### Formation energy across crystals of space group Immm

The question is which of 12 crystals of space group Immm has a formation energy of -2.21 eV/atom, within 0.09 eV/atom. I calculated the formation energy for one candidate at a time, with PBE in GPAW.

Each candidate's mean atomic mass is already available. I list them below.

\begin{tabular}{lr}
\hline
candidate & mean atomic mass (u) \\
\hline
Mg4CoO5 & 23.61 \\
HfSiSn2O8 & 47.67 \\
Ti2TaC3 & 52.12 \\
TaVB4 & 45.86 \\
Ni3CuSn2 & 79.51 \\
YAl6Cu6 & 48.62 \\
Fe2Ni3 & 57.55 \\
Sc2AlAs3 & 56.94 \\
Zr3GeO8 & 39.52 \\
TiTa2C3 & 74.30 \\
Sc2AlP3 & 34.97 \\
TiGe3O8 & 32.81 \\
\hline
\end{tabular}

For crystals of space group Immm, earlier results link the two properties. Those with a higher mean atomic mass mostly have a higher formation energy. I picked candidates on that basis. The first candidate is TiGe3O8. Its formation energy comes out as -1.93 eV/atom. That is too high. So the next candidate has a lower mean atomic mass: Mg4CoO5, at 23.61 u. It gives -2.25 eV/atom. That matches the target of -2.21 eV/atom. The search ends with this crystal, after two runs.